Aim: find the share of O replaced by S at which CdO (rock salt) has a Young's modulus of 110.67 GPa, within 2.00 GPa. The runs use PBEsol in the unnamed code. Runs can only be done at 0, 25, 50, 75 and 100 %. Nothing in between is available.

We begin at 75 %, which gives 102.98 GPa.
As the value is too low and a single run gives no direction, the next run is at 100 %. It comes out at 99.00 GPa.
By a linear estimate the target sits at about 27 %, so the next run is at the nearest available setting, 25 %. Result: 122.37 GPa.
Between 25 % and 75 % the value passes the target, so 50 % is tried next. Result: 111.18 GPa.
That is within the tolerance of the target, so the search stops here after four runs.
If one interpolates between the runs, the setting for exactly 110.67 GPa comes out near 51.6 %.